The question: at which biaxial strain in the (010) plane does the density of Ba2ScNbO6 (Pmm2) reach 6.183 g/cm³, within 0.010 g/cm³? We answer it with PBEsol calculations in GPAW. Runs are possible only at -1.2, 0, +1.2 and +2.4 %.

First run: +1.2 %. Result: 5.978 g/cm³. We try 0 % next, because the value is too low and stretching a crystal usually lowers its density. The run gives 6.076 g/cm³. Draw a straight line through the last two points. It hits the target near -1.3 %. The next run is at -1.2 % and gives 6.176 g/cm³. The result lies within the tolerance, so the search is over.